Search among crystals of four elements for a given Debye temperature

Among 11 crystals of four elements, one with a Debye temperature of 452.55 K, within 10.00 K, is to be found. Candidates are calculated one at a time with MACE-MPA-0 in MACE.

Known mean nearest-neighbour distance of the candidates, from previous calculations:

```
candidate,mean nearest-neighbour distance (Å)
NbCoIrRu (Pmmm),2.69
TlCdSbS (R3m),2.73
La2InBiO6 (P-6m2),2.27
SrSn2PbO6 (P4/mmm),2.22
Ca2TiSnO6 (Pmm2),2.03
CoNiPdSi6 (P3m1),2.33
Hg3TeSeS (P3m1),2.70
Hf2TiVN4 (P2/m),2.17
Al2In6Sb5As3 (C2),2.65
Ti2TaCo8Ni (Pmm2),2.54
MgCr4CdSe8 (F-43m),2.57
```

Among crystals of four elements, a larger mean nearest-neighbour distance has mostly gone with a lower Debye temperature in earlier results. The choice is guided by this. A first calculation, for NbCoIrRu, gives 427.82 K. The result is too low, so a crystal with a smaller mean nearest-neighbour distance is taken next: Al2In6Sb5As3, with 2.65 Å. It gives 204.16 K. The result for Al2In6Sb5As3 moved away from the target, against the rule of thumb. So the mean nearest-neighbour distance is not all that counts. The search continues. Since the last value falls short of the target, a candidate with a smaller mean nearest-neighbour distance is chosen. SrSn2PbO6 (2.22 Å) gives 454.10 K. This crystal meets the target. The search was completed in three runs.